The target is a formation energy of -0.964 eV/atom, within 0.100 eV/atom. There are 13 crystals of space group I-4m2 to choose from. Candidates are calculated one by one, using HSE06 in the unnamed code. We start from known values. Earlier calculations give the volume per atom of all candidates, listed here.

| candidate | volume per atom (Å³) |
|---|---|
| LuScNb2O8 | 13.51 |
| Al2CuAsS2 | 20.03 |
| SiGeSn2O8 | 10.94 |
| AlGaPN | 12.84 |
| In2CuBiSe2 | 29.02 |
| ZnCd4Te4Se | 32.72 |
| Be4CdTe5 | 24.60 |
| SrCu4PbO4 | 14.97 |
| SrZnCuGe2 | 19.51 |
| Nb4CN2 | 11.91 |
| BaMgSi3 | 22.27 |
| Al2CuAsSe2 | 22.26 |
| LuScV2O8 | 12.24 |

Earlier results for crystals of space group I-4m2 show a trend. Those with a larger volume per atom mostly have a higher formation energy. This guides the choice.

Start with BaMgSi3. The calculation gives -0.137 eV/atom.

Too high. The next candidate needs a smaller volume per atom. That is SrCu4PbO4, at 14.97 Å³. Its result is -1.035 eV/atom.

This crystal meets the target of -0.964 eV/atom. The search is complete.